The goal is to find, among 10 crystals that contain sulfur, a crystal whose minimum direct gap is 4.570 eV to within 0.090 eV. The minimum direct gap was computed with PBE0@PBE in GPAW 26.7.0, candidate by candidate. For the geometries, I used structures that had already been relaxed with LDA, a different method.

Here are the candidates with their known mean atomic mass:

| candidate | mean atomic mass (u) |
|---|---|
| Be3CdSe3S (R3m) | 51 |
| MgS (zinc blende) | 28 |
| NaAlSeS (R3m) | 40 |
| MgZn2S3 (Cc) | 42 |
| BaSeS (Cc) | 83 |
| SrSeS (Cc) | 66 |
| MgPbS2 (R3m) | 74 |
| CaSeS (Cc) | 50 |
| HfS2 (P4_2/nmc) | 81 |
| Li2Bi2Se3S (Imm2) | 88 |

What helps here is that, in earlier results for crystals that contain sulfur, a higher mean atomic mass has mostly come with a smaller minimum direct gap. So the mean atomic mass can guide which one to check.

I started with HfS2, which gives 2.287 eV. That's below the target. Next is MgZn2S3, whose mean atomic mass is lower at 42 u, and it gives 4.615 eV. This crystal fits 4.570 eV, which means the search is over after two runs.